## Which of the crystals of space group C2/m has the wanted effective hole mass

Among 8 crystals of space group C2/m, we want one with an effective hole mass of 2.4 mₑ, give or take 0.1 mₑ. The calculations use PBEsol in Quantum ESPRESSO and treat one candidate per run.

Earlier calculations give the band gap of each candidate, listed in the table below.

| candidate | band gap (eV) |
|---|---|
| LiCrO2 | 1.211 |
| NaN3 | 3.912 |
| Y2ScAlGa4N8 | 1.313 |
| Ca6As2PI3 | 1.401 |
| Sc4GaN5 | 0.345 |
| SiGeO4 | 2.955 |
| BaZr2O5 | 3.128 |
| SrCa3O4 | 3.426 |

To choose the next candidate, the workflow relies on earlier results for crystals of space group C2/m: in these, a larger band gap mostly comes with a larger effective hole mass.

First up is LiCrO2, with a result of 2.2 mₑ.

Since the value is too low, we pick Ca6As2PI3, whose band gap is larger at 1.401 eV. The calculation gives 0.6 mₑ.

The result for Ca6As2PI3 does not follow the rule of thumb and moves away from the target. We keep in mind that the band gap is not the only factor and go on. Since the value is too low, we pick SrCa3O4, whose band gap is larger at 3.426 eV. The calculation gives 0.8 mₑ.

The target lies above this result, so the search continues with NaN3, which has a larger band gap of 3.912 eV. It yields 2.3 mₑ.

This crystal therefore meets the target of 2.4 mₑ, and the search is complete after four runs.